For Si2GeSnO8 (Imm2), the task is to find the share of Si replaced by Hf at which the lattice parameter c comes to 5.9284 Å, give or take 0.0300 Å. The runs were done with SevenNet-l3i5 in SevenNet 0.13.0. Keep in mind that we can only run the calculations at 0, 25, 50, 75 and 100 %, so the answer has to be one of those settings.

A first run at 100 % gives 6.3421 Å. Starting at an extreme setting has a useful consequence here: the value was too high, so every remaining candidate lies on the same side. The next run used 50 % and returned 6.0565 Å. A linear estimate from the last two runs suggests 28 %. I ran the nearest available setting, 25 %, and got 5.9348 Å. This is close enough to the target of 5.9284 Å, and the search ends after three runs.

Here are the same runs again as a table, in the order they were done.

```
share replaced (%)   c (Å)
100                 6.3421
50                  6.0565
25                  5.9348
```